The task in this exercise is to find the share of S replaced by O that brings the volume per atom of KYS2 (R-3m) to 18.3 Å³, to within 0.5 Å³, using PBEsol as implemented in GPAW. Calculations are available only at the following settings: 0, 25, 50, 75 and 100 %.

The first run, at 50 %, gives 21.5 Å³. So far the value is above the target. A second point at 100 % gives 15.7 Å³. Next, a straight line through the two latest points suggests about 78 %. The nearest available choice, 75 %, yields 18.3 Å³. Here the result meets the target within the tolerance, and the search is complete after three runs.